Finding the biaxial strain in the (001) plane that gives ZnCu2SnSe3S (Cm) a chosen density

Calculations with PET-OMat-S in UPET 0.3.1 are used to find the biaxial strain in the (001) plane at which the density of ZnCu2SnSe3S (Cm) comes to 5.25 g/cm³, within 0.01 g/cm³. For this question the available settings are 0, +1, +2 and +3 %. No other values can be computed.

Starting at +2 %, the calculation gives 5.18 g/cm³.

Here the value is too low, and stretching a crystal usually lowers its density. This points to 0 % as the next setting, which yields 5.25 g/cm³. This is close enough to the target to fall within the tolerance, and the search finishes with two runs.